# Identification of a crystal with a specified effective electron mass among crystals that contain aluminium

Calculations with vdW-DF-cx in SIESTA were run one candidate at a time to find which of 10 crystals that contain aluminium gives an effective electron mass of 0.458 mₑ within 0.020 mₑ. Previously calculated minimum direct gaps of the candidates are listed below.

| candidate | structure | minimum direct gap (eV) |
|---|---|---|
| AlGaIn2O6 | Cm | 1.8 |
| YAlO3 | R32 | 4.1 |
| GaAlSb2 | Cm | 0.4 |
| InAlSb2 | P-4m2 | 0.4 |
| Al3SbAs2 | P3m1 | 0.7 |
| Y2ScAlN4 | Cmmm | 0.4 |
| AlInAs2 | R3m | 0.5 |
| AlCuO2 | R-3m | 2.7 |
| Sc2AlGaO6 | Cm | 3.8 |
| AlCuAsCl | R3m | 1.4 |

Among crystals that contain aluminium, earlier data showed minimum direct gap and effective electron mass mostly rising together: a larger minimum direct gap usually meant a larger effective electron mass. Candidates were picked accordingly. Run one was done for InAlSb2 and gave 0.033 mₑ. To bring the value up, a larger minimum direct gap was needed. Sc2AlGaO6, at 3.8 eV, was calculated and returned 0.465 mₑ. This crystal satisfied the criterion, and the search was closed.